Finding the pressure that gives Pd (fcc) a wanted density

Using PET-OMat-S in UPET 0.3.1, the density of Pd (fcc) is calculated at several values of the pressure until it comes to 11.90 g/cm³, within 0.02 g/cm³. The calculations are limited to 0, 1.5, 3, 4.5 and 6 GPa, and no other settings are possible.

At 0 GPa the result is 11.53 g/cm³.

So far the result is too low. From physics we know that pressure raises the density. Following that, the next run is at 1.5 GPa, which gives 11.63 g/cm³.

The linear estimate from the last two runs is about 5.5 GPa. The nearest setting that can be used is 6 GPa. It gives 11.94 g/cm³.

With the target between the values at 1.5 GPa and 6 GPa, the next calculation is at 4.5 GPa. It gives 11.84 g/cm³.

Result: no setting found. Between 4.5 GPa and 6 GPa there is no further setting to try, and the target 11.90 g/cm³ lies between their results without either being within the tolerance. Closest: 6 GPa, 11.94 g/cm³. Estimated crossing by a straight line: about 5.4 GPa.